We look for the strain along [11-20] under uniaxial stress that brings the volume per atom of NbS (NiAs type) to 15.13 Å³, within 0.01 Å³, using PBEsol calculations in the unnamed plane-wave code. The accessible settings are limited to -2.25, -1.5, -0.75 and 0 %.

First run: −1.5 %, giving 15.06 Å³.

−0.75 % is chosen next, because the value is too low and stretching a crystal usually gives it more volume. It gives 15.09 Å³.

The last two runs give a linear estimate of about +0.25 %. At 0 %, the nearest available setting, the result is 15.13 Å³.

The target 15.13 Å³ is met within the tolerance, and the search ends.

All runs described above, in the order they were made:

| strain (%) | volume per atom (Å³) |
|---|---|
| −1.5 | 15.06 |
| −0.75 | 15.09 |
| 0 | 15.13 |